# Candidates from crystals of four elements with a target effective electron mass

One candidate at a time, the effective electron mass of 9 crystals of four elements is calculated with r2SCAN in VASP 6.6.1 until one comes to 1.0 mₑ, within 0.1 mₑ. Before these calculations, all structures were relaxed with PBE.

From earlier calculations, the band gap values are as follows.

| candidate | band gap (eV) |
|---|---|
| NaLiTa2O6 (R3) | 3.78 |
| NaSbSeS (R3m) | 1.10 |
| CdSi2PbO7 (C2) | 1.42 |
| MgZn2SnO4 (P3m1) | 0.41 |
| RbPb2IO6 (Fm-3m) | 2.29 |
| Ba2SrZr3O9 (Pmm2) | 3.68 |
| CaLi3MnN3 (R-3) | 1.45 |
| LaY2ScO6 (R3) | 4.86 |
| BaZr2SnO6 (Pmm2) | 3.29 |

The choice follows a trend seen in earlier results for crystals of four elements: where the band gap is larger, the effective electron mass is mostly larger.

Starting with Ba2SrZr3O9 gives an effective electron mass of 0.5 mₑ. To bring the value up, LaY2ScO6 is taken next, with a larger band gap of 4.86 eV. It gives 0.9 mₑ. It matches the target of 1.0 mₑ. Search complete after two runs.